The aim is the pressure that brings the lattice parameter c of CdSiSbN (P3m1) to 6.3812 Å within 0.0020 Å. The calculations use PET-OMAD-S+D3(BJ) in UPET 0.3.1. Calculations are available only at 0, 0.5, 1 and 1.5 GPa.

At 0 GPa, the first calculation yields 6.4041 Å.

It is known that pressure usually shortens the lattice parameters. As the result was too high, the search moved to 0.5 GPa and obtained 6.3922 Å.

Drawing a straight line through the last two results gives about 0.96 GPa for the target. At 1 GPa, the nearest setting available, the result is 6.3807 Å.

This result lies within the tolerance, which ends the search after three runs.